For CsBrF (I4/mmm), the biaxial strain in the (001) plane was sought at which the mean nearest-neighbour distance equalled 2.564 Å to within 0.001 Å. The mean nearest-neighbour distance was calculated with PET-OMAD-S using UPET. Runs were possible only at the following settings: -1.5, -0.75, 0, +0.75 and +1.5 %.

A first calculation was carried out at +1.5 % and gave 2.558 Å. Since the first run already lay at an end of the range and fell below the target, the remaining choices lay on a single side. The search moved to 0 %, where the result was 2.569 Å. From a linear estimate based on the last two runs, the target was expected at about +0.68 %. The next run, at +0.75 %, gave 2.564 Å. This met the target of 2.564 Å within the tolerance, and no further runs were made.